Which of 13 crystals of two elements has a density of 8.37 g/cm³, within 0.30 g/cm³? We calculate the density for one candidate at a time with PBE in VASP.

Candidates and their known mean atomic mass:

```
candidate           mean atomic mass (u)
Ge3Cl (Fm-3m)                      63.33
RbH (rock salt)                    43.24
AlNi3 (P-6m2)                      50.77
KZr2 (cubic Laves)                 73.85
MoSb2 (CdI2 type)                 113.16
BaBi (R-3m)                       173.16
BiAs (CsCl type)                  141.95
Pt3S2 (P-3m1)                     129.87
MoH6 (Pm-3m)                       14.57
MoN2 (P4/mbm)                      41.32
KLi4 (P6/mmm)                      13.37
HfB3 (R-3c)                        52.73
NaH2 (P3m1)                         8.34
```

For crystals of two elements, earlier results link the two properties. Those with a higher mean atomic mass mostly have a higher density. The next candidate is chosen on this basis.

Candidate 1 is MoN2, with a result of 7.96 g/cm³. Too low. We pick a candidate with a higher mean atomic mass, AlNi3 (50.77 u). The result is 7.24 g/cm³. Against the rule of thumb, AlNi3 moved away from the target. Other factors than mean atomic mass matter too. We go on. Since the value is too low, the next crystal should have a higher mean atomic mass. The choice is KZr2, at 73.85 u, and it yields 4.02 g/cm³. The result for KZr2 does not follow the rule of thumb. So mean atomic mass does not explain everything. The search continues. Since the result is too low, I moved to a crystal with a higher mean atomic mass, namely Pt3S2 (129.87 u), which gives 13.17 g/cm³. By a straight line through the last two points, the target lies at a mean atomic mass near 100.48 u. We pick MoSb2, with 113.16 u. It gives 8.32 g/cm³. This crystal meets the target of 8.37 g/cm³. The search ends here.